We search 12 films that contain gallium for one with an ionisation energy of 5.88 eV to within 0.08 eV, running HSE06@PBE calculations in GPAW 26.7.0 one candidate at a time. Before these calculations, all structures had been relaxed with r2SCAN.

From earlier calculations we already know the band gap of each candidate:

```
candidate          crystal structure    film  band gap (eV)
ZnGa2S4(101)                   I-42m  18.6 Å           3.01
LiGaSe2(110)                   I-42d   8.3 Å           3.36
Ga5P4N(100)                     Imm2   3.7 Å           2.94
Al2GaAsP2(010)                  Imm2   9.8 Å           1.58
GaAgO2(11-20)                   R-3m   9.0 Å           1.94
GaInAg2Se4(100)                  I-4   9.0 Å           1.48
Ga2AsP(11-20)                    R3m   9.8 Å           1.50
Ga2InAsP2(010)                    Cm   4.0 Å           2.48
Al2GaInSb2P2(010)                 Cm   4.1 Å           2.27
Ga3Sb2P(100)                    Imm2   8.3 Å           1.42
AlGa2Sb3(100)                   Imm2   8.7 Å           1.24
LiGaO2(010)                   Pna2_1   9.6 Å           4.55
```

Earlier results for films that contain gallium show that those with a larger band gap mostly have a higher ionisation energy. We use this to guide the choice.

1. The search begins with LiGaSe2(110), which gives 6.68 eV.
2. We need to come down, so we try a smaller band gap: Ga2InAsP2(010) at 2.48 eV, which gives 5.84 eV.

That lies close enough to 5.88 eV, so this is the crystal the search was meant to find.